Mean nearest-neighbour distance of Ba2TiVS6 (P-3m1) as a function of biaxial strain in the (0001) plane

Calculations with PBEsol, carried out in GPAW, are used to find the biaxial strain in the (0001) plane that brings the mean nearest-neighbour distance of Ba2TiVS6 (P-3m1) to 2.5658 Å, within 0.0005 Å. The data cover the settings 0, +0.75, +1.5 and +2.25 % and no others.

The first run, at 0 %, gives 2.5617 Å. At this point the value is too low. From physics, stretching a crystal usually moves its atoms apart, so +1.5 % comes next, with a result of 2.5692 Å. Drawing a straight line through the two latest results puts the target near +0.82 %. At +0.75 %, the nearest setting, the result is 2.5660 Å. The search is complete after three runs, since the result lies within the tolerance.